We want the density of AlGaIn2P4 (R3m) to be 3.937 g/cm³, within 0.008 g/cm³. The question is which biaxial strain in the (0001) plane gives this. Calculations with GFN1-xTB in tblite answer it. Calculations are available only at -1.6, -0.8, 0, +0.8 and +1.6 %.

The first setting is 0 %. The value there is 3.897 g/cm³.

We have a value that is too low. It is known that stretching a crystal usually lowers its density. This points to -1.6 % as the next setting. That run gives 3.980 g/cm³.

By a linear estimate, the target is reached at about -0.77 %. We take -0.8 %, the nearest setting. The run gives 3.938 g/cm³.

The target of 3.937 g/cm³ is reached within the tolerance. The search ends after three runs.